Here we search for the biaxial strain in the (010) plane that gives Si2GeSn3N8 (Pm) a band gap of 0.935 eV, within 0.020 eV, using PBEsol in VASP 6.6.1. Keep in mind that runs can be done at -1.5, -0.75, 0, +0.75 and +1.5 % and nowhere in between.

The first run, at 0 %, gives 1.137 eV. The value is too high. With only one run we cannot yet tell which direction lowers it, so a second run follows at +1.5 %: 0.926 eV.

This meets the target within the tolerance, and the search ends. Between the runs, exactly 0.935 eV would lie at about +1.436 %, by interpolation.